## A screen of crystals that contain lutetium by elastic constant C33

Among 12 crystals that contain lutetium, we look for one with an elastic constant C33 of 166.54 GPa, within 10.00 GPa, calculating each candidate separately with MACE-MPA-0 in MACE 0.3.16.

Below, the mean nearest-neighbour distance of each candidate is given as found in earlier calculations.

```
candidate            mean nearest-neighbour distance (Å)
LaLuCu2Te2O2 (P4mm)                                 2.46
LaLuAl2O6 (P-3m1)                                   1.95
La2Lu2Y2O9 (P3m1)                                   2.30
LuNbSi2O8 (I-4m2)                                   1.73
CeLuO3 (P3m1)                                       2.27
LuGa3O6 (R3)                                        1.97
LuScGa2O6 (P-3m1)                                   2.00
LuMg2 (P6_3/mmc)                                    3.24
LuY2ScO6 (P3m1)                                     2.21
CsLuTi2O6 (P4/mmm)                                  2.10
LuAl2BO6 (R32)                                      1.70
LaLuSc2O6 (R3)                                      2.15
```

Among crystals that contain lutetium, a larger mean nearest-neighbour distance mostly goes with a lower elastic constant C33, according to earlier results. The search uses this to choose the next candidate.

Calculating LuAl2BO6 first gives an elastic constant C33 of 283.23 GPa. This is too high, so a crystal with a larger mean nearest-neighbour distance is tried next: LaLuSc2O6, whose mean nearest-neighbour distance is 2.15 Å. It gives 162.69 GPa. That matches the target of 166.54 GPa, so this is the crystal that was sought.